Aim: find the strain along [0001] under uniaxial stress at which Cu2SeS (P3m1) has a volume per atom of 18.596 Å³ (tolerance 0.010 Å³). Method: PBE, run in VASP. We are restricted to -0.75, 0, +0.75 and +1.5 %. Any other setting cannot be run.

At 0 % the result is 18.680 Å³.

The result is too high, and stretching a crystal usually gives it more volume. Moved to -0.75 % accordingly, which gives 18.591 Å³.

This is close enough to 18.596 Å³, so the search ends here, after two runs.

An interpolation between the runs puts the exact value of 18.596 Å³ at about -0.708 %.